For Ni3Cu3Sn2 (Pm), the biaxial strain in the (010) plane giving a density of 9.504 g/cm³ within 0.030 g/cm³ is located with PBEsol calculations in VASP. Calculations are available only at -2.4, -1.2, 0, +1.2 and +2.4 %.

The first run, at -2.4 %, gives 9.885 g/cm³. As stretching a crystal usually lowers its density and the result so far is too high, the search moves to -1.2 %, giving 9.755 g/cm³. From a straight line through the last two results, the target lies at about +1.1 %. We run at +1.2 %, the nearest setting available, and obtain 9.502 g/cm³. This meets the target within tolerance, which ends the search.